This search finds the shear strain between [001] and [110] that brings the band gap of Ti2Pt2SiGe (P-4m2) to 0.74 eV, with a tolerance of 0.02 eV. All runs were done with PBEsol in VASP. For this question, the choice is limited to 0, +2.25, +4.5 and +6.75 %, since those are the only settings at which runs are possible.

Starting at 0 %, we obtain 0.87 eV. Starting from an extreme setting, the first result was too high. Settings on that side are exhausted by definition, so we move inward to +4.5 %. The result there is 0.69 eV. A linear estimate from the last two runs puts the target near +3.2 %. We run at +2.25 %, the closest available setting, and get 0.78 eV. Between the neighbouring settings +2.25 % and +4.5 % the result passes through the target of 0.74 eV, but neither setting lands inside the tolerance. The best available is +2.25 %, giving 0.78 eV. A straight-line estimate places the crossing near +3.2 %.